The aim is to identify, among 16 crystals of space group I-42d that contain sulfur, one with a longitudinal speed of sound of 4.607 km/s (within 0.100 km/s), calculating candidates one after another with PET-OMAD-S in UPET. Earlier calculations provide the volume per atom of each candidate, as given in the table below.

```
candidate  volume per atom (Å³)
LiBS2                      14.5
ZnBi2S4                    25.4
SiS2                       21.8
CuInS2                     20.8
AgGaS2                     21.0
LiGaS2                     19.7
NaAlS2                     22.3
LiAlS2                     19.5
NaInS2                     26.3
ZnBeS2                     16.5
AlAgS2                     20.7
NaGaS2                     22.6
Y2CdS4                     23.5
LiInS2                     22.4
AlCuS2                     18.0
CuBS2                      13.8
```

Among crystals of space group I-42d that contain sulfur, a larger volume per atom has mostly gone with a lower longitudinal speed of sound in earlier results, and the choice of candidates follows this trend.

Calculation starts with LiInS2, which gives 4.132 km/s. Since the value is below the target, the next choice is CuInS2, whose volume per atom is smaller at 20.8 Å³. The result is 4.597 km/s. Because this result lies within the tolerance, this crystal is the one sought, identified after two runs.